## Which of the crystals that contain silicon has the desired formation energy?

Out of 12 crystals that contain silicon, we look for a crystal whose formation energy comes to −2.34 eV/atom, allowing 0.10 eV/atom. Its formation energy is computed candidate by candidate with rSCAN in VASP. The volume per atom of every candidate is already known from earlier calculations, as the following table shows.

```
candidate,volume per atom (Å³)
VIrSi (half-Heusler),15.551
SiSb2 (Pa-3),25.059
TiSi2GeO8 (Immm),8.817
ZrTi2VSi8 (Pmm2),14.491
HfCo2Si2 (I4/mmm),13.024
SiGe (NiAs type),17.871
Ti4PdPt3Si3Sn (R3m),17.499
MgSiO3 (R3c),8.316
HfSiC2 (P3m1),13.037
SiGeSn2 (R3m),28.217
Si3Ge3N8 (R-3m),9.084
SiSn2Pb (R3m),32.986
```

Since earlier results for crystals that contain silicon show that a larger volume per atom mostly goes with a higher formation energy, the volume per atom of each candidate serves as a guide in choosing which one to try.

We start with SiGe, for which the calculation gives 0.48 eV/atom.

Since the value lies above the target, we turn to a crystal with a smaller volume per atom, namely MgSiO3 with 8.316 Å³, and obtain −2.92 eV/atom.

The linear estimate based on the two most recent results is a volume per atom of about 9.946 Å³. Si3Ge3N8 comes closest among the remaining crystals, at 9.084 Å³, and gives −0.65 eV/atom.

Because the last value is too high, the next candidate should have a smaller volume per atom. TiSi2GeO8, at 8.817 Å³, is chosen and yields −2.71 eV/atom.

At this point the search comes to an end without finding the crystal it was after. Both the guiding rule and the earlier results indicate a volume per atom between 8.817 Å³ and 9.084 Å³, but among the candidates not yet tried there is none whose volume per atom lies between these bounds. The closest of the computed values was that of TiSi2GeO8, namely −2.71 eV/atom.